Search among films that contain gallium for a given work function

The task is to find which of 10 films that contain gallium has a work function of 3.912 eV, within 0.040 eV. Single-candidate runs with PBE in VASP are used.

The mean nearest-neighbour distance of each candidate, known from earlier calculations, is listed below.

```
candidate         crystal structure                     film  mean nearest-neighbour distance (Å)
ZrGa3(100)                   I4/mmm                    3.9 Å                                2.693
GaW2N3(10-10)                     –   8 Å, Ga at the surface                                1.946
AlGa2Co3(110)                     –  12 Å, Al at the surface                                2.454
La3Al2Ga3In(100)                  –  13 Å, In at the surface                                2.877
Ga5As3N2(110)                     –   10 Å, N at the surface                                2.212
GaBi(110)               zinc blende                   11.4 Å                                2.779
ScGaAu(11-20)                P6_3mc                    4.4 Å                                2.789
YGa2(11-20)                  P6/mmm                    6.3 Å                                2.735
GaNi2Bi(100)                 Pmn2_1                    6.1 Å                                2.469
Li2GaPd4Sn(110)                   –   9 Å, Ga at the surface                                2.620
```

In earlier results for films that contain gallium, mean nearest-neighbour distance and work function mostly move in opposite directions, with a larger mean nearest-neighbour distance corresponding to a smaller work function. Candidates are chosen accordingly. The first candidate is Ga5As3N2(110). Its work function comes out as 4.775 eV. Above target, so the next choice is ZrGa3(100), with a larger mean nearest-neighbour distance of 2.693 Å. It yields 3.901 eV. This meets the target within the tolerance, and the search among the crystals ends here.